**Finding the pressure that gives LaYMgO4 (I4mm) a set lattice parameter c**

Task: find the pressure at which the lattice parameter c of LaYMgO4 (I4mm) reaches 12.0363 Å within 0.0060 Å, using PBEsol calculations in VASP 6.6.1. Runs can be made at 0, 2, 4 and 6 GPa only.

A first run at 0 GPa yields 12.0724 Å. Pressure usually shortens the lattice parameters. With the value too high, the search moves to 2 GPa, which gives 12.0327 Å. This is within the tolerance of the target, so the search ends. Interpolated, the value 12.0363 Å itself lies at about 1.82 GPa.